For GeBi2Sb2Se7 (P3m1), the question is which shear strain between [1-100] and [0001] gives a mean nearest-neighbour distance of 2.8504 Å within 0.0010 Å. It is answered with rev-vdW-DF2 calculations, run in VASP. The choice is limited to 0, +1.5, +3 and +4.5 %, since these are the only settings at which runs can be made.

The search starts at 0 %, with a result of 2.8588 Å.

The search began at the edge of the available settings, where the result came out too high. This leaves one direction open, and the run with +1.5 % gives 2.8510 Å. Since this falls within the tolerance, the search is complete after two runs.